Screening crystals that contain nitrogen for a given effective electron mass

Which of 13 crystals that contain nitrogen has an effective electron mass of 0.292 mₑ, within 0.010 mₑ? To answer this, I calculated the effective electron mass of one candidate after another with r2SCAN in the unnamed plane-wave code. From earlier calculations, I have the following values of band gap for the candidates.

| candidate | structure | band gap (eV) |
|---|---|---|
| Ga5AsP3N | Imm2 | 0.873 |
| AlGa2In3N6 | P3m1 | 0.544 |
| Si5PbN8 | R-3m | 1.478 |
| Y2GaN3 | P3m1 | 0.922 |
| Mg2SiGeN4 | P2_1 | 4.056 |
| AlGa2In3N6 | P31m | 0.948 |
| YGa2N3 | Cmcm | 1.200 |
| HfPbN2 | Ima2 | 2.516 |
| Mg2SiSnN4 | I-4 | 2.636 |
| Sn2Pb2N3F3 | Pmmm | 0.363 |
| SiGeN2O | P2_1 | 4.470 |
| Y2Sc3Al2InN8 | Pmm2 | 1.095 |
| Ca3Mg3N4 | C2 | 1.196 |

I picked the next candidate using a trend seen in earlier results for crystals that contain nitrogen, where those with a larger band gap mostly also have a larger effective electron mass.

1. The first candidate is Ca3Mg3N4, whose effective electron mass comes out as 0.205 mₑ.
2. Since the result falls short of the target, the next candidate has a larger band gap. I took HfPbN2 (2.516 eV) and obtained 0.447 mₑ.
3. A linear estimate from the last two points gives a band gap of about 1.671 eV, so I chose Si5PbN8, whose band gap of 1.478 eV is the nearest among the remaining candidates. This gives 0.297 mₑ.

That is within the tolerance of the target, and I stopped the search at this crystal.